### Strain along [11-20] under uniaxial stress as a handle on the Fermi velocity of TiS (NiAs type)

The goal is to find the strain along [11-20] under uniaxial stress at which the Fermi velocity for TiS (NiAs type) comes to 2.538 ×10⁵ m/s, within 0.004 ×10⁵ m/s. I ran PBE calculations in VASP 6.6.1 at several settings. We can only run at -1.5, 0, +1.5 and +3 %, which means the closest match among those is the best we can report.

The first setting tried is +1.5 %, which gives 2.511 ×10⁵ m/s.

That's too low, and from one run there's no telling which way to go, so the second run is at +3 %. It gives 2.488 ×10⁵ m/s.

Going by a straight line through the previous two points, the target should be near -0.3 %. At 0 %, the nearest setting on offer, the result is 2.541 ×10⁵ m/s.

Good enough, as it's inside the tolerance, and the search ends there.

Here is the complete set of runs in the order they were made:

\begin{tabular}{lr}
\hline
strain (\%) & mean Fermi velocity (×10⁵ m/s) \\
\hline
1.5 & 2.511 \\
3 & 2.488 \\
0 & 2.541 \\
\hline
\end{tabular}